## Searching among crystals of space group Imm2 for a given bulk modulus

Among 8 crystals of space group Imm2, the aim is to find one whose bulk modulus is 177.39 GPa, within 5.00 GPa. Each candidate is calculated in turn with PET-OMAD-S using UPET.

For each candidate, the formation energy is already known from earlier calculations:

```
candidate  formation energy (eV/atom)
Al2GaP2N                       -0.576
Cd3SeS2                        -0.608
Zn3SeS2                        -0.772
YSc2In3N6                      -0.881
Hg3SeS2                        -0.190
GeSn2Pb2                        0.169
B3P2N                          -0.438
Ga3SbAs2                       -0.236
```

For crystals of space group Imm2, earlier results suggest that the bulk modulus is mostly lower where the formation energy is higher. The choice of candidates follows this trend.

The calculation for Al2GaP2N, the first candidate, gives 99.98 GPa.

Too low, so YSc2In3N6 is tried next, with a lower formation energy of -0.881 eV/atom. Its result is 177.23 GPa.

This is the crystal the search was looking for, found after two runs.